Calculations with LDA in VASP are carried out on 10 crystals of space group P-3m1, one at a time, to find one with a formation energy of −1.1419 eV/atom, within 0.0900 eV/atom. The mean nearest-neighbour distance of each candidate is known from earlier calculations and is listed below.

| candidate | mean nearest-neighbour distance (Å) |
|---|---|
| NiAuSn2 | 2.6034 |
| ZnPt2Se3 | 2.4792 |
| Bi2SbS3 | 2.8742 |
| CaZn2Sb2 | 2.7436 |
| In2TeSe | 2.7132 |
| InAuSn2 | 2.8424 |
| Bi2SbSe3 | 2.9767 |
| Ba2LaAl3O9 | 2.0673 |
| Mg2CuO3 | 2.0720 |
| Bi2SbTe3 | 3.1469 |

Earlier results for crystals of space group P-3m1 show that those with a larger mean nearest-neighbour distance mostly have a higher formation energy. This relation is used to guide the choice of candidates. For Ba2LaAl3O9, the first crystal considered, the calculation gives −3.2117 eV/atom. This is too low, so a crystal with a larger mean nearest-neighbour distance is chosen next: InAuSn2, with a mean nearest-neighbour distance of 2.8424 Å. It gives −0.0990 eV/atom. Fitting a straight line to the last two points gives a mean nearest-neighbour distance of roughly 2.5827 Å for the target. Among the candidates left, NiAuSn2, with 2.6034 Å, is closest. Its result is −0.3096 eV/atom. This is too high, so a crystal with a smaller mean nearest-neighbour distance is chosen next: ZnPt2Se3, with a mean nearest-neighbour distance of 2.4792 Å. It gives −0.3893 eV/atom. As the result is too high, a candidate with a smaller mean nearest-neighbour distance is taken next. For Mg2CuO3 (2.0720 Å), the calculation gives −2.2486 eV/atom. No candidate remains to be evaluated within the expected interval. The results obtained and the selection rule place the mean nearest-neighbour distance of the wanted crystal between 2.0720 Å and 2.4792 Å, and no untried candidate lies there. The nearest value found was −0.3893 eV/atom, for ZnPt2Se3.